Question: at which biaxial strain in the (0001) plane does the mean nearest-neighbour distance of Li2TaNbO6 (R3) reach 1.9700 Å, within 0.0010 Å? Calculations with PBE in VASP are used to answer it. For this search, runs are limited to 0, +1, +2 and +3 %.

The first run, at +3 %, gives 1.9884 Å.

The current value is too high. Since stretching a crystal usually moves its atoms apart, the next run moves to +2 %, which gives 1.9802 Å.

A straight line through the two latest results gives about +0.8 %. The nearest setting that can be used is +1 %. It gives 1.9700 Å.

The value is within the tolerance. The search ends.